We're searching for the strain along [0001] under uniaxial stress that gives Ti4NbN5 (R-3m) a volume per atom of 9.851 Å³, plus or minus 0.006 Å³, by running PET-OMat-S in UPET at several settings. Runs exist for -1.6, -0.8, 0, +0.8 and +1.6 %. Those are the only settings we can pick from.

Our first setting is 0 %, and it gives 9.893 Å³. The value so far is too high. We know that stretching a crystal usually gives it more volume, so the next setting should lie on the side that corrects this. That points to -0.8 %, which gives 9.867 Å³. A linear estimate from the last two points puts the target near -1.29 %. So we go to -1.6 %, the closest available setting, and get 9.839 Å³. Here we run out of settings. The target, 9.851 Å³, falls between the results for -1.6 % and -0.8 %, which sit next to each other in the list, yet both miss the tolerance. The nearest is -1.6 % with 9.839 Å³, and a linear estimate between them puts the target at roughly -1.26 %.